Calculations with LDA in VASP were performed for one candidate at a time, to identify which of 11 crystals of four elements has a band gap of 2.755 eV within 0.100 eV. The structures used in these calculations had previously been relaxed with r2SCAN.

The mean atomic mass of each candidate, known beforehand, is listed below.

\begin{tabular}{lr}
\hline
candidate & mean atomic mass (u) \\
\hline
Ba2GaOsO6 (Fm-3m) & 63.1 \\
CoNiAu2Sn4 (P2/m) & 123.3 \\
TaNbH2O6 (R-3) & 37.2 \\
Hf2InCuO6 (R3) & 63.1 \\
KScZr2O6 (Amm2) & 36.2 \\
CdSn2Pb3S6 (Cmmm) & 97.0 \\
BaSrAs2O6 (Cm) & 47.1 \\
ScAl2InO6 (Cm) & 31.0 \\
Ba2HfTiO6 (P4/mmm) & 59.7 \\
In2AgBiSe2 (I-4m2) & 117.4 \\
CaMgSn2O6 (R3) & 39.8 \\
\hline
\end{tabular}

The choice of candidates relied on earlier results for crystals of four elements, in which the band gap is mostly smaller where the mean atomic mass is higher.

The search starts with CdSn2Pb3S6, which gives 0.000 eV. Since the value falls short of the target, ScAl2InO6 was taken next because of its lower mean atomic mass of 31.0 u. The result is 3.235 eV. The linear estimate from the last two results is a mean atomic mass of about 40.8 u. The closest remaining candidate is CaMgSn2O6, with 39.8 u, and it yields 2.736 eV. This crystal is the one sought, and the search ends after three runs.